I was looking for one among 9 crystals of space group P6/mmm that contain iridium with a maximum zone-centre phonon frequency without LO shift of 222 cm⁻¹, to within 3 cm⁻¹. Each candidate was calculated in turn in the unnamed code using PBEsol.

Values of mean nearest-neighbour distance for all candidates were available from earlier calculations, as follows:

```
candidate  mean nearest-neighbour distance (Å)
CeIr5                                    2.690
YIr5                                     2.684
LaIr3Pb2                                 2.823
LaIr3Ge2                                 2.627
LaIr3Si2                                 2.573
GaIr3Ge2                                 2.549
LaIr5                                    2.709
ThIr5                                    2.706
SrGa2Ir3                                 2.643
```

Among crystals of space group P6/mmm that contain iridium, earlier results showed mean nearest-neighbour distance and maximum zone-centre phonon frequency without LO shift mostly moving in opposite directions: a larger mean nearest-neighbour distance usually meant a lower maximum zone-centre phonon frequency without LO shift. This guided the choice.

The first candidate was GaIr3Ge2, and its maximum zone-centre phonon frequency without LO shift came out as 277 cm⁻¹.

Too high, so I moved to a larger mean nearest-neighbour distance and tried LaIr3Ge2, whose mean nearest-neighbour distance is 2.627 Å. The result was 272 cm⁻¹.

Since the value was too high, I went for YIr5, with a larger mean nearest-neighbour distance of 2.684 Å. It came out at 222 cm⁻¹.

Since that was close enough to 222 cm⁻¹, this crystal was the one sought.